I have 8 films with (10-10) faces that contain palladium to choose from and want one with a surface energy of 1.30 J/m², within 0.03 J/m². The surface energy is calculated with PBE in the unnamed code, candidate by candidate. The table shows the mean nearest-neighbour distance of the candidates, taken from earlier calculations.

| candidate | crystal structure | film | mean nearest-neighbour distance (Å) |
|---|---|---|---|
| CuPd3Sn4(10-10) | P-3m1 | 7.1 Å | 2.6559 |
| NiPd5(10-10) | P-3m1 | 7.2 Å | 2.6282 |
| FePd(10-10) | R-3m | 4.7 Å | 2.4933 |
| PdPtSi(10-10) | P-62m | 16.8 Å | 2.4379 |
| PdTe2(10-10) | CdI2 type | 7.1 Å | 2.6712 |
| NiPdSi(10-10) | P-62m | 5.3 Å | 2.3320 |
| Pd(10-10) | hcp | 4.8 Å | 2.7032 |
| CoPdO2(10-10) | R-3m | 4.1 Å | 1.8671 |

Earlier results for films with (10-10) faces that contain palladium show that those with a larger mean nearest-neighbour distance mostly have a lower surface energy. I use this to guide my choice.

I start with NiPd5(10-10), whose surface energy comes out as 1.55 J/m².

The result lies above the target. Next I take Pd(10-10), with a larger mean nearest-neighbour distance of 2.7032 Å, and obtain 1.29 J/m².

This candidate is the one I wanted, found after two runs.